For Si3GeC2 (Cmc2_1), we look for the strain along [100] under uniaxial stress that gives a band gap of 1.84 eV within 0.01 eV. The band gap is calculated with HSEsol, using VASP 6.6.1. The crystal structures were relaxed beforehand with a different method, HSE06. Only the following settings can be used in a run: -0.5, 0, +0.5 and +1 %.

The first setting tried is 0 %, which gives 1.80 eV.

The result is too low, and one point does not give a direction. A second run at +0.5 % gives 1.74 eV.

The linear estimate from the last two runs is about -0.33 %. At -0.5 %, the nearest available setting, the result is 1.86 eV.

Settings -0.5 % and 0 % bracket the target of 1.84 eV, yet both results lie outside the tolerance, and no setting exists between them. The best available result is therefore 1.86 eV, obtained with -0.5 %. Drawing a straight line between the two results gives about -0.33 % as the point where the target would be reached.